To identify, among 8 crystals with the wurtzite structure, a crystal with a Debye temperature of 141.2 K to within 9.0 K, SevenNet-l3i5+D3(BJ) calculations in SevenNet are carried out for one candidate after another.

Earlier calculations give the mean nearest-neighbour distance of each candidate, as listed in the table below.

| candidate | mean nearest-neighbour distance (Å) |
|---|---|
| AlAs | 2.4498 |
| ZnO | 1.9893 |
| SiC | 1.8789 |
| InAs | 2.6421 |
| GaAs | 2.4546 |
| CdS | 2.5401 |
| CdSe | 2.6524 |
| CdTe | 2.8270 |

The choice is guided by earlier results for crystals with the wurtzite structure, in which the Debye temperature is mostly lower where the mean nearest-neighbour distance is larger. First in line is GaAs, with a calculated Debye temperature of 266.3 K. The value lies above the target, and InAs, whose mean nearest-neighbour distance of 2.6421 Å is larger, is tried next. The result is 212.1 K. This is too high, so a crystal with a larger mean nearest-neighbour distance is taken next: CdSe, whose mean nearest-neighbour distance is 2.6524 Å. It gives 160.4 K. As the result exceeds the target, the next candidate should have a larger mean nearest-neighbour distance. CdTe, with 2.8270 Å, yields 137.9 K. The result agrees with the target of 141.2 K to within the tolerance, so this crystal is the one required.